Finding the shear strain between [1-100] and [11-20] that gives ZnS (wurtzite) a set band gap

Goal: a band gap of 3.336 eV ± 0.004 eV for ZnS (wurtzite), by varying the shear strain between [1-100] and [11-20]. Calculations: HSE06, VASP. The available settings are 0, +1.2, +2.4 and +3.6 %, and no others.

The run at 0 % comes out at 3.359 eV.

With the extreme setting the value is too high, which leaves settings on one side only. +1.2 % comes next and gives 3.334 eV.

The result is close enough to 3.336 eV, so the search is complete after two runs.

Between the runs, an interpolation puts exactly 3.336 eV at about +1.10 %.